This entry records a search over pressure for CuSbSO (R3m). The target is a minimum optical phonon frequency of 66.74 cm⁻¹, within 0.40 cm⁻¹, and each run is a PBE calculation in VASP. The available runs cover 0, 2, 4 and 8 GPa and nothing in between.

The first run, at 0 GPa, gives 63.54 cm⁻¹. My first run used a setting at one end of the available range, and the value came out too low. That left only the settings on one side. I ran 2 GPa next, and it gave 64.69 cm⁻¹.

Drawing a straight line through the last two results puts the target at about 5.6 GPa. At 4 GPa, the nearest setting I can use, the result is 66.83 cm⁻¹. This result meets the target within the tolerance, and three runs were enough.